At which biaxial strain in the (001) plane does the volume per atom of Na2TaNbO6 (P4/mmm) reach 12.4 Å³, within 0.1 Å³? Calculations with PET-OMat-S in UPET answer this. Only the settings -4.5, -3, -1.5 and 0 % are available for a run, and the search stays within them.

A first run at 0 % returns 12.7 Å³. So far the value is too high. We know that stretching a crystal usually gives it more volume. This points to -1.5 % as the next setting, and it yields 12.4 Å³. The result falls within the tolerance, which completes the search.